CoRu7 (Pmmm): setting the mean nearest-neighbour distance by biaxial strain in the (001) plane

The aim is to find the biaxial strain in the (001) plane at which the mean nearest-neighbour distance of CoRu7 (Pmmm) reaches 2.6107 Å, to within 0.0010 Å. Calculations with PBE in VASP are used for this. Calculations are restricted to 0, +0.8, +1.6 and +2.4 %, with no values in between.

The first run, at 0 %, gives 2.6167 Å. An extreme setting was tried first and gave too high a value. The remaining options all lie on one side, so +0.8 % comes next: 2.6101 Å. That is close enough to 2.6107 Å, and the search finishes here.